Target: a lattice parameter a of 4.3040 Å (within 0.0090 Å) for In3Te2S (I4/mmm). The pressure is varied and each setting is calculated with MACE-MPA-0 in MACE 0.3.16. Calculations are available only at 0, 1.5, 3 and 6 GPa.

The search begins at 0 GPa with a result of 4.3540 Å.

The value so far is too high. Since pressure usually shortens the lattice parameters, the next run uses 1.5 GPa, which gives 4.3003 Å.

This value is close enough to 4.3040 Å, so no further runs are needed. Total: two runs.

By interpolation between runs, 4.3040 Å corresponds to roughly 1.40 GPa.